The aim is to identify which of 9 sheets that contain tellurium has an interlayer binding energy of 0.4483 J/m² within 0.0100 J/m². Candidates are calculated one after another with PET-OMAD-S+D3(BJ) in UPET.

Values of layer spacing from earlier calculations are given for each candidate in the following table.

```
candidate                              form  layer spacing (Å)
Sb2TeSe2               parallel, Se over Se              10.34
WTeS                    parallel, S over Te               6.85
InBiTe2Se           turned 180°, Te over In               9.52
ScSbTe2Se           turned 180°, Se over Sc               9.66
GaInTeSe               parallel, Se over Ga               8.04
Bi2Te2Se               parallel, Te over Bi               9.99
BiSbTe3    turned 180°, Te over a deeper Te              10.03
GaInTe2          parallel, Te over a hollow               8.24
ScBiTeSe2              parallel, Te over Se              10.27
```

Candidates are selected using a trend found in earlier results for sheets that contain tellurium: those with a larger layer spacing mostly have a lower interlayer binding energy.

A first calculation is made for InBiTe2Se, yielding 0.6914 J/m².

A larger layer spacing is sought in the next candidate because the last result lies above the target. This leads to Sb2TeSe2, with 10.34 Å, which gives 0.3949 J/m².

Drawing a straight line through the last two points, the target should sit near a layer spacing of 10.19 Å. ScBiTeSe2 is nearest among those left, with 10.27 Å, and comes out at 0.4511 J/m².

The search ends here, since this crystal reaches the target of 0.4483 J/m² within the tolerance after three runs.